This memo tracks a search on Sc2InN3 (P-3m1). The biaxial strain in the (10-10) plane is varied until the static permittivity is 42.3 within 0.3. All runs use PBEsol in the unnamed code. Results can be obtained only for -2, -1, 0, +1 and +2 %.

First run, at -2 %: 41.3. The first run used a setting at the end of the range. Its result was too low. Only settings on one side remain. The next run uses -1 %. It gives 42.9. The search ends without a match. -2 % and -1 % are neighbours, and their results bracket 42.3. Both miss the tolerance. The closest is -1 % at 42.9. Linear interpolation puts the target near -1.4 %.